Using PET-OMat-S in UPET 0.3.1, the transverse speed of sound is calculated for one candidate after another, in order to find which of 12 crystals of space group I4/mmm reaches 2.39 km/s within 0.20 km/s. Already known for all candidates is the mean atomic mass, listed in the table below.

```
candidate	mean atomic mass (u)
NbSi2	49.69
Ni3Ru2Si10	43.94
Cu2Ir	106.44
FeCo4Ni4	58.48
FeCo2Ni2	58.22
Hf2Cr3N5	58.30
Ag5Au4	147.47
CrSi2	36.06
Li2PdH4	17.76
Cu2PbS2	79.68
HfBe12	22.05
Co2Ni	58.85
```

Among crystals of space group I4/mmm, the transverse speed of sound has in earlier results mostly fallen as the mean atomic mass rises, and the search is guided accordingly. The first candidate is Ni3Ru2Si10, whose transverse speed of sound comes out as 2.64 km/s. Since the value is too high, a candidate with a higher mean atomic mass is chosen, namely NbSi2 (49.69 u). The calculation gives 4.27 km/s. The result for NbSi2 moved away from the target, contrary to the rule of thumb. The mean atomic mass is therefore not all that determines the result. The search continues. To lower the result, the search moves to a higher mean atomic mass: Cu2Ir, with 106.44 u, gives 2.22 km/s. The search is thus complete: this crystal meets the requirement within the tolerance.